### Which pressure gives TaAgRu2 (Heusler) the wanted volume per atom

We search for the pressure that brings the volume per atom of TaAgRu2 (Heusler) to 14.32 Å³, allowing 0.05 Å³, using PBEsol in VASP. Runs are possible only at 0, 5, 10, 15 and 20 GPa, so the answer is limited to these settings.

At 0 GPa, the first result is 15.09 Å³. So far the result is too high. It is known that pressure lowers the volume per atom. This points to 5 GPa as the next setting, which yields 14.80 Å³.

The straight line through the last two results meets the target at roughly 13.3 GPa. Running at the nearest setting, 15 GPa, gives 14.30 Å³. This is within the tolerance, so the search stops here.